## Finding the biaxial strain in the (001) plane at which TiWO4 (Cmmm) reaches a set in-plane stress

Which biaxial strain in the (001) plane brings the in-plane stress of TiWO4 (Cmmm) to 2.985 GPa, within 0.600 GPa? Calculations with PET-OMAD-S, done in UPET, settle this. Runs are possible only at -1.5, -0.75, +0.75 and +1.5 %.

Run 1 is at -0.75 %. It gives -3.048 GPa. The value so far is too low. Since more stretching needs more tensile stress, the next setting is +1.5 %. It gives 5.942 GPa.

Drawing a straight line through the last two results points to about +0.76 %. The next run is at +0.75 %, the nearest possible. It gives 2.940 GPa. This is within the tolerance. The search ends.